A longitudinal speed of sound of 6.217 km/s, within 0.100 km/s, is sought among 10 crystals of three elements. For this purpose, the candidates are calculated individually with SIESTA at the LDA level. The mean nearest-neighbour distance of each candidate, known from earlier calculations, is listed in the following table.

| candidate | structure | mean nearest-neighbour distance (Å) |
|---|---|---|
| ZnTlF3 | cubic perovskite | 2.190 |
| GaCuO2 | P6_3/mmc | 1.865 |
| GaAuTe2 | I-42d | 2.653 |
| CdHgS2 | P4/mmm | 2.695 |
| ZrTaC2 | P4/mmm | 2.255 |
| TaNbC2 | P4/mmm | 2.207 |
| In2AsP | P-4m2 | 2.567 |
| ZnCd3Se4 | P-43m | 2.510 |
| Al2NiCu | P4/mmm | 2.472 |
| Cu4ICl3 | P-43m | 2.321 |

Earlier results for crystals of three elements show that those with a larger mean nearest-neighbour distance mostly have a lower longitudinal speed of sound. This was used to guide the choice of candidates.

1. Starting with CdHgS2, a value of 4.205 km/s is obtained.
2. Since the value is too low, the search moves to a smaller mean nearest-neighbour distance. For Cu4ICl3, with 2.321 Å, 3.912 km/s is obtained.
3. Against the expected tendency, Cu4ICl3 gives a value further from the target, so the mean nearest-neighbour distance cannot be the sole criterion. Further calculations are performed. With the result below the target, GaCuO2 is selected next for its smaller mean nearest-neighbour distance of 1.865 Å. This yields 6.184 km/s.

This crystal is thus the one sought, and no further candidates were calculated. In total, three runs were made.